A search was made for the pressure at which the density of MgSc2GeO6 (P2_1/c) equals 4.958 g/cm³ to within 0.020 g/cm³, using r2SCAN as implemented in the unnamed code. Only the settings 0, 5, 10 and 15 GPa can be examined, as the runs are restricted to these values.

The search begins at 0 GPa, where the value is 4.711 g/cm³.
Because pressure raises the density, a result that is too low points to the side of the range where 5 GPa lies, and the run at that setting gave 4.834 g/cm³.
A linear estimate based on the two most recent runs places the target near 10.0 GPa, so the next calculation is made at 10 GPa, the closest available setting. It yields 4.947 g/cm³.
This is close enough to the target of 4.958 g/cm³, and the search ended after three runs.

In the table below, the runs described above appear in the sequence in which they were performed.

```
pressure (GPa)  density (g/cm³)
0                         4.711
5                         4.834
10                        4.947
```